Calculations with PBE in VASP were used to find, among 12 films with (110) faces that contain chlorine, one whose electron affinity is 1.865 eV, within 0.100 eV. One candidate was calculated at a time.

The table below gives the band gap for each candidate, as obtained in earlier calculations.

| candidate | crystal structure | film | band gap (eV) |
|---|---|---|---|
| KCl(110) | CsCl type | 10.9 Å | 4.20 |
| AgCl(110) | rock salt | 11.9 Å | 1.07 |
| KNaCl2(110) | – | 8 Å, K at the surface | 4.35 |
| LiCl(110) | rock salt | 9.1 Å | 5.04 |
| BaCaCl4(110) | – | 10 Å, Ca at the surface | 4.38 |
| NaAgCl2(110) | – | 8 Å, Ag at the surface | 2.25 |
| Cs2PtBr4Cl2(110) | – | 8 Å, Cl at the surface | 1.76 |
| NaLiCl2(110) | – | 8 Å, Li at the surface | 4.53 |
| Rb2KCl3(110) | – | 8 Å, Rb at the surface | 4.12 |
| CsTlBrCl(110) | P4mm | 13.7 Å | 3.33 |
| Li2BrCl(110) | P4/mmm | 10.7 Å | 5.33 |
| CsTlICl(110) | P4mm | 10.5 Å | 2.92 |

Among films with (110) faces that contain chlorine, earlier results indicate that the electron affinity is mostly smaller where the band gap is larger. This served as a guide in the search. For AgCl(110), the first candidate, the electron affinity came out as 4.659 eV. The result exceeded the target, and Rb2KCl3(110), whose band gap was 4.12 eV, was chosen for its larger band gap. It gave 1.174 eV. The last two results, joined by a straight line, reach the target at a band gap of about 3.52 eV. The candidate nearest to this, CsTlBrCl(110) (3.33 eV), gave 1.841 eV. This agrees with the target of 1.865 eV within the tolerance, and the search was concluded with this crystal. In total, three runs were made.